# Finding a target electron affinity among films that contain antimony

The question here is which of 16 films that contain antimony reaches an electron affinity of 3.791 eV, within 0.060 eV. Candidates are calculated one after the other with PBEsol, using the unnamed plane-wave code. For each candidate, the mean nearest-neighbour distance is already known from previous calculations. These values are listed below.

| candidate | crystal structure | film | mean nearest-neighbour distance (Å) |
|---|---|---|---|
| Al2GaSb3(11-20) | P3m1 | 10.9 Å | 2.6440 |
| AlGa2SbAs2(11-20) | P3m1 | 6.2 Å | 2.4790 |
| Ga3In3Sb2As4(010) | Cm | 12.8 Å | 2.5353 |
| AgSbSe(010) | Pnma | 6.4 Å | 2.5383 |
| Ga3SbAsP(11-20) | P3m1 | 8.1 Å | 2.4231 |
| Na3SbSe4(001) | I-43m | 7.4 Å | 2.6776 |
| Ga4SbAsP2(11-20) | R3m | 6.0 Å | 2.4053 |
| K2HfSb2S6(10-10) | P-3 | 17.6 Å | 2.6077 |
| Al3SbAsP(010) | Cm | 8.2 Å | 2.4129 |
| GaIn4Sb5(11-20) | R3m | 4.6 Å | 2.7316 |
| LiSbO3(11-20) | R-3 | 5.2 Å | 1.9436 |
| AlIn4Sb2P3(11-20) | R3m | 8.6 Å | 2.5328 |
| Al2Ga3SbP4(11-20) | R3m | 5.9 Å | 2.3713 |
| Li9Bi2Sb(001) | Immm | 7.0 Å | 2.7247 |
| In2SbAs(11-20) | R3m | 11.2 Å | 2.6928 |
| CaAgSb(010) | Pnma | 6.8 Å | 2.8906 |

Among films that contain antimony, earlier results suggest that the electron affinity mostly falls as the mean nearest-neighbour distance rises. The search uses this to choose the next candidate.

The first candidate is In2SbAs(11-20), and its electron affinity comes out as 4.134 eV. To bring the result down, the search picks a crystal with a larger mean nearest-neighbour distance: CaAgSb(010) (2.8906 Å). It gives 3.820 eV. The search stops here, since this crystal is the one that was looked for.